Selecting one of the crystals that contain aluminium by its maximum zone-centre phonon frequency without LO shift

The question is which of 13 crystals that contain aluminium has a maximum zone-centre phonon frequency without LO shift of 355 cm⁻¹, within 20 cm⁻¹. I calculate the maximum zone-centre phonon frequency without LO shift with PBE in VASP, one candidate at a time.

For each candidate, the mean nearest-neighbour distance is known from earlier calculations:

| candidate | mean nearest-neighbour distance (Å) |
|---|---|
| AlCu3 (P4/mmm) | 2.5960 |
| LiAlTe2 (R3m) | 2.6088 |
| Sc5AlN6 (P31m) | 2.0616 |
| AlAgTe2 (P-3m1) | 2.8964 |
| BaHfAl2O6 (R32) | 2.0134 |
| Al4GaAs5 (R3m) | 2.4824 |
| AlIn2SbAs2 (I-4m2) | 2.6351 |
| Al4SbAs2P (Pm) | 2.4669 |
| AlFe (CsCl type) | 2.4888 |
| LaAl3Ni (I4mm) | 2.5654 |
| ScAl3 (Cu3Au type) | 2.9034 |
| AlB3SbP3 (Amm2) | 2.0842 |
| AlInHg (half-Heusler) | 2.9078 |

Earlier results for crystals that contain aluminium show that those with a larger mean nearest-neighbour distance mostly have a lower maximum zone-centre phonon frequency without LO shift. This relation guides the choice among the candidates.

First run: Al4SbAs2P, giving 389 cm⁻¹. The value lies above the target, which points to a larger mean nearest-neighbour distance. The next candidate is AlFe, with 2.4888 Å, and it yields 346 cm⁻¹. This is the crystal I was looking for, so the search ends here.